At which biaxial strain in the (001) plane does the density of Ti5NbC2N2 (C2) reach 5.35 g/cm³, within 0.01 g/cm³? Calculations with r2SCAN in VASP answer this. We can run at -2, -1, 0, +1 and +2 % and at no other setting.

At -2 %, the starting value is 5.57 g/cm³.
The current value is too high. Stretching a crystal usually lowers its density, so 0 % is the next choice, and it gives 5.42 g/cm³.
A linear estimate from the last two runs puts the target at about +0.9 %, so we run the closest setting, +1 %, and get 5.35 g/cm³.
This lies close enough to the target of 5.35 g/cm³, and the search is complete after three runs.